The question: at which pressure does the density of HfTi2Pb3O9 (Cmmm) reach 9.16 g/cm³, within 0.02 g/cm³? We answer it with PBEsol calculations in VASP. The available settings are 0, 2, 4 and 8 GPa. No other values can be run.

First run: 0 GPa. Result: 9.06 g/cm³. The value so far is too low. Since pressure raises the density, the next setting is 2 GPa. It gives 9.16 g/cm³. The result lies within the tolerance, so the search is over.